### Screening sheets that contain sulfur for a target electron affinity

The task here is to pick out, from 12 sheets that contain sulfur, one with an electron affinity of 4.432 eV to within 0.060 eV. The electron affinity is calculated one crystal after another, using r2SCAN+D3(BJ) in GPAW.

Here is the mean nearest-neighbour distance for each candidate, taken from earlier calculations.

| candidate | form | mean nearest-neighbour distance (Å) |
|---|---|---|
| HfSeS | 3 layers | 2.58 |
| SnS2 | 3 layers | 2.57 |
| MoSeS | single layer | 2.44 |
| GeS2 | single layer | 2.24 |
| GeSnSe2S2 | 2 layers | 2.51 |
| ZnPS3 | 2 layers | 2.13 |
| HfS2 | single layer | 2.54 |
| GaInS2 | 2 layers | 2.43 |
| Bi2Te2S | parallel, Te over Te | 3.01 |
| Bi2S3 | turned 180°, S over Bi | 2.77 |
| GaS | turned 180°, S over Ga | 2.34 |
| Sn2Se3S | single layer | 2.64 |

Guide for the choice: in earlier results for sheets that contain sulfur, those with a larger mean nearest-neighbour distance mostly also have a larger electron affinity.

I started with SnS2, which gives an electron affinity of 5.259 eV. That's too high, so next is a crystal with a smaller mean nearest-neighbour distance: GeS2, at 2.24 Å. It gives 4.020 eV. The last two results, joined by a straight line, point to a mean nearest-neighbour distance of about 2.35 Å. Among the candidates left, GaS is nearest, with 2.34 Å, and gives 3.813 eV. Against the rule of thumb, GaS moved away from the target. Mean nearest-neighbour distance is a guide, not the whole story. To raise the value, the next candidate is GeSnSe2S2, with a larger mean nearest-neighbour distance, namely 2.51 Å. Its result is 5.634 eV. A linear estimate from the two most recent results suggests a mean nearest-neighbour distance of approximately 2.40 Å. The nearest remaining candidate is GaInS2, with 2.43 Å, which yields 4.471 eV. That is the one. Finished after five runs.